The task is to find a crystal with a band gap of 2.4 eV, within 0.1 eV. There are 13 crystals that contain oxygen to choose from. We calculate them one by one with mBJ in VASP 6.6.1. The atomic positions and cells had been relaxed with LDA before these runs.

The known values of the mean atomic mass are these:

```
candidate  structure  mean atomic mass (u)
Zr2HfTiO8       Pmm2                 44.73
Li2TaNbO6         R3                 38.37
ScBiO3          P3m1                 60.39
MgZn2CdO4      P-4m2                 41.43
Li2TeO3           Cc                 31.58
HfSiO4          Cmmm                 45.10
TiSnPb2O6       P4mm                 67.70
TaVO5             Pm                 44.56
SnSiO4          Cmmm                 35.13
Sr2ZrTiO6      Fm-3m                 41.03
LiNO3           R-3c                 13.79
ZrHfW2O10         P1                 56.96
TaAlSn2O6     P4/mmm                 54.13
```

The mean atomic mass helps us here. In earlier results for crystals that contain oxygen, crystals with a higher mean atomic mass mostly had a smaller band gap.

The search begins with SnSiO4, which gives 4.1 eV. The value is above the target. Next comes ZrHfW2O10, whose mean atomic mass is higher at 56.96 u. The result is 2.8 eV. Linear estimate puts the mean atomic mass at about 63.68 u, so ScBiO3 (60.39 u) is next. It gives 2.7 eV. Too high. We need a higher mean atomic mass, so we take TiSnPb2O6 (67.70 u). It gives 2.4 eV. With this crystal the search is complete.